**Finding the pressure that gives SiGe (P3m1) a chosen volume per atom**

The question here is at which pressure the volume per atom of SiGe (P3m1) reaches 21.257 Å³, within 0.050 Å³. We answer it with PBE calculations in GPAW. The list of possible settings is short: 0, 1, 2, 3 and 4 GPa. Nothing outside that list can be run.

The first run is at 1 GPa, and it gives 21.798 Å³.

The value so far is too high. We know that pressure lowers the volume per atom, so the next setting should be on the side this points to. That is 3 GPa, and it gives 21.284 Å³.

This is close enough to 21.257 Å³, and we can stop after two runs.